# Searching crystals that contain phosphorus for a wanted effective electron mass

The task is to find, among 10 crystals that contain phosphorus, one with an effective electron mass of 0.358 mₑ within 0.020 mₑ. Each candidate is calculated in turn with r2SCAN in VASP 6.6.1. Known band gaps of the candidates, from earlier calculations, are listed below.

```
candidate           band gap (eV)
Ga5As4P (Imm2)               1.18
NaPCO (R3m)                  2.80
Al4Ga2Sb3AsP2 (P1)           1.23
CaMg2PN (P4/mmm)             0.64
Al2In6AsP7 (P3m1)            1.45
Al2Ga4SbAs3P2 (Cm)           0.83
VIn2PO8 (Amm2)               3.50
Y2ZnP2Br2 (R3m)              0.48
Ca2PF (P-3m1)                0.72
K4CdP2 (R-3m)                1.16
```

To choose the next candidate, use the trend seen earlier for crystals that contain phosphorus: those with a larger band gap mostly have a larger effective electron mass. First comes Al2Ga4SbAs3P2. Its effective electron mass is 0.164 mₑ. Since the value is too low, the search moves to a larger band gap. The choice is Al4Ga2Sb3AsP2 (1.23 eV), which gives 0.367 mₑ. Here the crystal meets the target of 0.358 mₑ, and no further candidates need checking.